We look for the biaxial strain in the (001) plane that brings the mean nearest-neighbour distance of Fe7NiPt8 (Cmmm) to 2.6715 Å, with a tolerance of 0.0020 Å. Each run uses MACE-MPA-0 in MACE. Only the settings -3, -2, -1 and 0 % are available for runs.

At 0 %, the first calculation yields 2.6858 Å.

The current value is too high. From physics we know that stretching a crystal usually moves its atoms apart, so -1 % is the sensible next choice. It yields 2.6714 Å.

The value is within the tolerance, and the search ends after two runs.